The question here is which of 12 crystals of space group Imm2 that contain phosphorus has a density of 4.584 g/cm³, within 0.070 g/cm³. The density is calculated with r2SCAN in the unnamed plane-wave code, one candidate at a time. For each candidate, the mean atomic mass is known in advance, as listed here.

```
candidate   mean atomic mass (u)
Al4GaP5                     33.3
In3As2P                     87.5
Al5As4P                     46.6
Al3In2P5                    46.5
GaIn4As2P3                  77.2
Ga3AsP2                     57.7
Ga2BP3                      40.5
Ga2InAsP2                   65.2
Ga5As2P3                    59.1
AlGa2P3                     43.2
CuSi2P3                     35.4
Al3Sb2P                     59.2
```

For crystals of space group Imm2 that contain phosphorus, a higher mean atomic mass mostly goes with a higher density, as earlier results show. We use this to choose among the candidates.

The search opens with GaIn4As2P3, whose density is 4.996 g/cm³. Since the result is too high, we move to Ga2InAsP2, whose mean atomic mass of 65.2 u is lower. Its result is 4.758 g/cm³. Following a straight line through the previous two results leads to a mean atomic mass of about 56.4 u, so the next candidate is Ga3AsP2, at 57.7 u. It gives 4.552 g/cm³. This is the crystal that was sought, so the search ends here.